The question was at which biaxial strain in the (001) plane the Fermi velocity of CoNiW2 (Pmmm) comes to 3.759 ×10⁵ m/s, within 0.007 ×10⁵ m/s. I answered it by calculations with PW91 in FLEUR. The crystal structures had been relaxed beforehand with PBE. Only the settings 0, +0.75, +1.5 and +2.25 % can be run, and no values in between.

At +1.5 %, the first calculation gave 3.655 ×10⁵ m/s. This value is too low. As one run does not show which way to go, I tried +0.75 % next, which gave 3.708 ×10⁵ m/s. A linear estimate from the last two runs places the target at about +0.03 %. I ran the nearest available setting, 0 %, and obtained 3.760 ×10⁵ m/s. As this is within the tolerance, no further runs were needed. The search took three runs in total.